Which of the 9 crystals that contain zirconium has a formation energy of -0.41 eV/atom, within 0.05 eV/atom? To answer this, candidates were calculated one after another with PBE in VASP 6.6.1. Prior calculations have established the mean nearest-neighbour distance of all the candidates, and we summarise them as follows.

| candidate | structure | mean nearest-neighbour distance (Å) |
|---|---|---|
| Ba2SrZr3O9 | P-3m1 | 2.279 |
| ZrPbAsN | P3m1 | 2.479 |
| Zr4Ta2CN5 | P3m1 | 2.282 |
| Zr2HfTiN4 | P4mm | 2.196 |
| Zr3Ti3V2C4N4 | P2/m | 2.164 |
| ZrTi2V2N5 | Cm | 2.052 |
| ZrSn2 | Fddd | 2.987 |
| ZrHfSnSe6 | P3m1 | 2.768 |
| Zr3Hf2TaN6 | P3m1 | 2.257 |

Among crystals that contain zirconium, earlier results show that a larger mean nearest-neighbour distance generally goes with a higher formation energy. This trend guided the choice of candidates.

For the first candidate, ZrTi2V2N5, the calculation gave -1.39 eV/atom. To raise the value, a candidate with a larger mean nearest-neighbour distance was selected. ZrPbAsN, with 2.479 Å, gave -0.47 eV/atom. The result lies below the target. The next candidate, ZrHfSnSe6, has a larger mean nearest-neighbour distance (2.768 Å) and gave -0.74 eV/atom. Against expectation, ZrHfSnSe6 took the value further from the target. The mean nearest-neighbour distance therefore does not determine the outcome on its own, and the search proceeded. Since the value was too low, ZrSn2 was calculated next, its mean nearest-neighbour distance of 2.987 Å being larger. The result was -0.43 eV/atom. This crystal thus satisfies the target of -0.41 eV/atom and concludes the search.